Which of 11 crystals that contain gallium has a minimum direct gap of 1.45 eV, within 0.10 eV? We calculate the minimum direct gap one candidate at a time with PBEsol in VASP 6.6.1. The following table gives the volume per atom of the candidates, taken from earlier calculations.

```
candidate	volume per atom (Å³)
Sr3NbGaO7 (I4mm)	13.42
AlGaB3N5 (R3m)	7.83
AlGaAu2O4 (R-3m)	11.52
AlGa2InAs4 (Amm2)	24.09
Al2GaIn2Sb5 (Cm)	31.18
Y2ScAlGaN5 (Cm)	11.72
AlGaSbP (R3m)	24.54
Ga2CuAuO4 (P-6m2)	11.46
NbGaO4 (P2_1/c)	9.91
Al3Ga4Sb7 (R3m)	28.92
SrGa2O4 (Cc)	14.36
```

The choice of candidates follows earlier results for crystals that contain gallium, in which those with a larger volume per atom mostly show a smaller minimum direct gap.

First comes AlGa2InAs4, with a result of 0.32 eV. This is too low, so we move to a crystal with a smaller volume per atom: Sr3NbGaO7, with 13.42 Å³. It gives 1.03 eV. Since the value is too low, we try NbGaO4, which has a smaller volume per atom (9.91 Å³). It gives 2.33 eV. A straight line through the last two results puts the target at a volume per atom of about 12.29 Å³. Of the crystals left, Y2ScAlGaN5 comes nearest, with 11.72 Å³. It gives 1.36 eV. That makes this crystal the one we want, and we stop here.